**Matching a wanted electron affinity within a set of films with (11-20) faces**

We search among 13 films with (11-20) faces for one with an electron affinity of 4.11 eV. A difference of 0.10 eV is allowed. Each candidate is calculated in turn with r2SCAN in GPAW.

We already have the band gap for all candidates from earlier calculations. They are listed below.

| candidate | crystal structure | film | band gap (eV) |
|---|---|---|---|
| SiC(11-20) | wurtzite | 7.7 Å, H-capped | 3.477 |
| MgCdS2(11-20) | P3m1 | 8.2 Å | 2.975 |
| AlInSbP(11-20) | R3m | 10.8 Å | 1.109 |
| CsAsF6(11-20) | R-3 | 3.7 Å | 6.720 |
| YTeCl(11-20) | P6_3mc | 4.2 Å | 2.297 |
| Cs3BrCl2(11-20) | P-3m1 | 9.9 Å | 4.632 |
| Al2PN(11-20) | P3m1 | 3.5 Å | 3.087 |
| Cd2HgS3(11-20) | P3m1 | 6.2 Å | 1.746 |
| PbSbAsO6(11-20) | P312 | 10.4 Å | 3.130 |
| Ga2SbAs(11-20) | P3m1 | 10.6 Å | 1.112 |
| In2SbAs(11-20) | P3m1 | 6.7 Å | 0.986 |
| AlGaBAs3(11-20) | P3m1 | 9.6 Å | 0.888 |
| Al2SbAs(11-20) | P3m1 | 6.3 Å | 0.898 |

We choose the next candidate with a rule from earlier results. For films with (11-20) faces, the electron affinity is mostly smaller when the band gap is larger.

1. Our first choice is CsAsF6(11-20). The calculated electron affinity is 2.74 eV.
2. The result is too low. A crystal with a smaller band gap should help. We choose Cs3BrCl2(11-20), at 4.632 eV, and get 0.87 eV.
3. This goes against our guide. The result for Cs3BrCl2(11-20) is further from the target. Clearly the band gap does not decide everything. The search goes on. Since the value falls short of the target, the search moves to AlGaBAs3(11-20), whose band gap of 0.888 eV is smaller. Its result is 4.34 eV.
4. The straight line through the last two results reaches the target at a band gap of about 1.136 eV, and Ga2SbAs(11-20) (1.112 eV) is closest among those left. It gives 3.92 eV.
5. This lies below the target. So we move to a smaller band gap. Al2SbAs(11-20) has 0.898 eV and gives 4.46 eV.
6. The result is too high. A crystal with a larger band gap should help. We choose AlInSbP(11-20), at 1.109 eV, and get 4.13 eV.

The result is close enough to 4.11 eV, and the search stops here.